The target is a volume per atom of 25.29 Å³ ± 0.02 Å³ for Ba2Si3Ge (Imm2). The strain along [010] under uniaxial stress is varied, and each setting is evaluated with PBEsol in VASP 6.6.1. Only the settings -1.5, 0, +1.5 and +3 % can be used for the runs.

An initial calculation at +3 % resulted in 25.78 Å³.
It is known that stretching a crystal usually gives it more volume. Because the current value is too high, +1.5 % was chosen next, and it yielded 25.61 Å³.
A straight line through the last two runs reaches the target at about -1.3 %. The nearest available setting, -1.5 %, gave 25.30 Å³.
This lies within the tolerance, and the search was completed.

The runs are summarised below in chronological order.

\begin{tabular}{lr}
\hline
strain (\%) & volume per atom (Å³) \\
\hline
3 & 25.78 \\
1.5 & 25.61 \\
-1.5 & 25.30 \\
\hline
\end{tabular}